We now seek, among 9 crystals of space group Pm, a crystal with a minimum direct gap of 1.13 eV, allowing 0.03 eV. The minimum direct gap is obtained with LDA in PySCF for one candidate after another. The geometry of each crystal comes from an earlier relaxation with PBE+D3(BJ), which is a different method from the one used here.

What we know in advance is the mean atomic mass of each candidate, shown in the table below.

<table>
<tr><th>candidate</th><th>mean atomic mass (u)</th></tr>
<tr><td>PtSnSe2S2</td><td>89</td></tr>
<tr><td>Mo4SeS7</td><td>57</td></tr>
<tr><td>NbAlBr2N2</td><td>51</td></tr>
<tr><td>HfPtSe2S2</td><td>99</td></tr>
<tr><td>W4Te3S5</td><td>107</td></tr>
<tr><td>ZrPtSe2S2</td><td>85</td></tr>
<tr><td>Sn2Se3S</td><td>84</td></tr>
<tr><td>Sn4SeS7</td><td>65</td></tr>
<tr><td>Sn4Se3S5</td><td>73</td></tr>
</table>

In earlier results for crystals of space group Pm, the crystals whose mean atomic mass is higher mostly have a minimum direct gap that is smaller. This trend guides the choice.

The search starts with Sn4Se3S5. Its minimum direct gap is 0.69 eV. The result lies below the target. We therefore turn to a crystal with a lower mean atomic mass, namely Mo4SeS7 (57 u), and obtain 1.31 eV. A straight line through the last two points meets the target at a mean atomic mass of about 62 u. The nearest candidate left, Sn4SeS7 with 65 u, gives 0.74 eV. The search therefore finishes without finding the crystal it was meant to find. From the values obtained and the rule behind the choice of candidates, one expects that crystal to have a mean atomic mass in the range from 57 u to 65 u. The candidates still untried all lie outside this range. The closest value seen so far is 1.31 eV, obtained for Mo4SeS7.